We seek the biaxial strain in the (110) plane at which GaAs (zinc blende) has a maximum zone-centre phonon frequency without LO shift of 253.15 cm⁻¹, within 1.00 cm⁻¹. The calculations use PBE+D3 in SIESTA 5.4.2. We can run the calculation at -2, -1, 0, +1 and +2 %, and at no other setting.

The search begins at 0 %. This gives 262.56 cm⁻¹. Too high. A single run cannot show the direction. The next run is at +2 %. It yields 252.65 cm⁻¹. This matches the target of 253.15 cm⁻¹ within the tolerance. The search ends after two runs.